The goal here is to find, among 9 crystals that contain titanium, a crystal with a mean nearest-neighbour distance of 2.714 Å, within 0.030 Å. Each candidate is calculated separately with r2SCAN+SOC in the unnamed plane-wave code. The following table shows the known mean atomic mass of each candidate.

\begin{tabular}{lr}
\hline
candidate & mean atomic mass (u) \\
\hline
TiWSi2Ge2 (F222) & 72 \\
TiTa (Cmmm) & 114 \\
Ti2TaC3 (Immm) & 52 \\
Ti2AlPt (P3m1) & 79 \\
Ti3SnC4 (P-43m) & 39 \\
TiMo2Si6 (C222) & 45 \\
MgTiO3 (R-3) & 24 \\
Ti2C (CdI2 type) & 36 \\
TiAl2 (I4/mmm) & 34 \\
\hline
\end{tabular}

Among crystals that contain titanium, earlier results suggest that the mean nearest-neighbour distance is mostly larger when the mean atomic mass is higher. The search makes use of this trend.

1. We begin with Ti3SnC4. Its mean nearest-neighbour distance comes out as 2.065 Å.
2. Since the result is below the target, we look for a higher mean atomic mass. Ti2AlPt, at 79 u, gives 2.698 Å.

The search ends here, as this crystal matches what we were looking for.